Which of 8 point defects in crystals that contain silicon has a maximum gap near the Fermi level of 0.45 eV, within 0.10 eV? The maximum gap near the Fermi level is calculated with PBE in GPAW, one candidate at a time.

For each candidate, the distance to the site's neighbours comes from earlier calculations. They are listed below.

| candidate | crystal structure | defect | mean distance to neighbours (Å) |
|---|---|---|---|
| Zr2SiGeO8 | I-4 | Ta-doped, cell of 24 atoms | 2.180 |
| Hf2SiGeO8 | I-4 | Ta-doped, cell of 24 atoms | 2.187 |
| SiGe | P2_1/m | 6.25% Ga, −1.2% biaxial strain in the (001) plane | 2.424 |
| Si | diamond | P-doped, cell of 32 atoms | 2.354 |
| SiSnC2 | P6_3mc | 25% Bi | 2.524 |
| Si3Ge7 | R3m | Al-doped, cell of 40 atoms | 2.477 |
| Si3Ge3N8 | Imm2 | C-doped, cell of 28 atoms | 1.958 |
| Cd4SiSnO8 | F-43m | 12.5% In | 2.255 |

In earlier results for point defects in crystals that contain silicon, those with a larger distance to the site's neighbours mostly had a smaller maximum gap near the Fermi level. This rule shapes which candidate comes next.

The search opens with Al-doped Si3Ge7. Its maximum gap near the Fermi level is 0.29 eV. The result is too low. The next pick is SiGe with 6.25% Ga, with a smaller distance to the site's neighbours of 2.424 Å. It returns 0.34 eV. The last two results define a straight line. It reaches the target at a distance to the site's neighbours of roughly 2.307 Å. P-doped Si, at 2.354 Å, is the nearest candidate left, and it gives 0.59 eV. The search ends here without a match. Judging by the results so far and the rule that guided the search, the wanted crystal should have a distance to the site's neighbours between 2.354 Å and 2.424 Å. None of the untried candidates falls in that range. The closest result came from SiGe with 6.25% Ga, with 0.34 eV.